Among 10 crystals of four elements, which one has a bulk modulus of 73.6 GPa, to within 2.0 GPa? Candidates are calculated one after the other with PET-MAD-S 1.6 in UPET 0.3.1.

The following table gives the volume per atom of each candidate, taken from previous calculations.

```
candidate            volume per atom (Å³)
AlGa3In2P6 (P3m1)                  22.069
Rb2CuBiCl6 (P4/mmm)                29.255
Al6BAs6P (Imm2)                    21.200
NaAgAu2F8 (I422)                   14.317
AlGaInSb3 (P3m1)                   31.100
Ba4H3Cl4F (I-42m)                  23.304
Mg2Cd2HgSe5 (P3m1)                 28.057
AlGaIn4N6 (Cm)                     13.864
Mg2Zn3Se2S3 (R3m)                  22.098
AlIn4Sb3N2 (R3m)                   25.214
```

Earlier results for crystals of four elements show that those with a larger volume per atom mostly have a lower bulk modulus. This relation is used to guide the choice of candidates.

The search begins with Rb2CuBiCl6. Its bulk modulus is calculated to be 30.6 GPa. Being below the target, this result points to a crystal with a smaller volume per atom. Mg2Zn3Se2S3, whose volume per atom is 22.098 Å³, gives 61.5 GPa. On a linear estimate from the last two results, the target corresponds to a volume per atom of about 19.295 Å³. The candidate nearest to this is Al6BAs6P, at 21.200 Å³, and the calculation gives 74.7 GPa. The value agrees with the target of 73.6 GPa within the tolerance, so this crystal is the one being looked for.